### MgPb2SeS2 (P-3m1): matching a target band gap by varying the biaxial strain in the (0001) plane

The task was to set the biaxial strain in the (0001) plane so that MgPb2SeS2 (P-3m1) had a band gap of 0.44 eV, within 0.02 eV. Calculations with PBEsol in GPAW answered it. We could run the calculations at 0, +1, +2 and +3 % and at no other settings.

A first run at 0 % came out at 0.18 eV.

The first run sat at the edge of the available settings, and its value came out too low. That left one side to search. +2 % came next and gave 0.44 eV. This lay within the tolerance of the target, so we stopped.